We seek, among 8 crystals of four elements, one with an effective hole mass of 0.4 mₑ (tolerance 0.1 mₑ). Candidates are calculated one by one with PBE in CP2K 2026.2.

From earlier calculations, the band gaps of the candidates are as follows.

```
candidate   structure  band gap (eV)
Zr2TeSO2         P2_1          1.635
LaScAl2O6       P-3m1          3.499
Ti2VAlO8          I-4          1.469
Sc4Al2GaN7       I4mm          0.313
Sc3AlGa2N6       C2/m          1.306
Ti2SnPbO6        P4mm          1.143
TiAl2PbO6        Imm2          1.284
MgHfB2O6          R-3          5.076
```

Earlier results suggest that, for crystals of four elements, a larger band gap usually comes with a larger effective hole mass, so we choose accordingly. We begin with LaScAl2O6, which gives 1.6 mₑ. Too high. We therefore take Ti2SnPbO6, whose band gap is smaller (1.143 eV), and obtain 0.6 mₑ. From the last two results, a straight line places the target at about 0.672 eV in band gap. We take Sc4Al2GaN7 (0.313 eV) and obtain 0.4 mₑ. The result agrees with the target of 0.4 mₑ within the tolerance, so this is the crystal sought.